Using PBEsol in VASP, we look for the strain along [0001] under uniaxial stress that gives Al2GaInP4 (R3m) a volume per atom of 21.351 Å³, within 0.020 Å³. Calculations are available only at the following settings: -1.5, -0.75, 0, +0.75 and +1.5 %.

We begin at 0 % and obtain 21.535 Å³. It helps here to recall that stretching a crystal usually gives it more volume. The value obtained so far is too high, so the next run uses -1.5 %, on the side this indicates, and yields 21.357 Å³. The target of 21.351 Å³ is thus met within the tolerance, and the search ends.